# Hf2TiO6 (I4/mmm): pressure required for a specified minimum direct gap

Calculations with WC in FLEUR MaX-R8.1 are used to find the pressure at which Hf2TiO6 (I4/mmm) has a minimum direct gap of 1.457 eV, within 0.005 eV. Before these calculations, all structures had been relaxed with PBEsol. The workflow accepts 0, 4, 8 and 16 GPa as settings and no others.

The search starts at 0 GPa, where the result is 1.420 eV. Only settings on one side of the first run remain, since that run sat at the end of the range and fell below the target. Running 8 GPa gives 1.468 eV. The target falls between the runs at 0 GPa and 8 GPa. The next run, at 4 GPa, yields 1.445 eV. Between 4 GPa and 8 GPa the result passes the target of 1.457 eV, but both values stay outside the tolerance and no further setting is available. The best result is 1.468 eV, at 8 GPa. A straight line through the two results reaches the target at about 6.1 GPa.